Finding the biaxial strain in the (001) plane that gives Al2Ga2Sb3P (Pm) a target volume per atom

Calculations with MACE-MPA-0+D3(BJ) in MACE are used to find the biaxial strain in the (001) plane at which Al2Ga2Sb3P (Pm) has a volume per atom of 27.004 Å³, within 0.040 Å³. The workflow accepts 0, +0.75, +1.5 and +2.25 % as settings and no others.

The initial run is made at 0 % and gives 26.507 Å³. +1.5 % is chosen next because the value is too low and stretching a crystal usually gives it more volume. The calculation returns 26.993 Å³. This is within the tolerance of the target, and the search ends after two runs.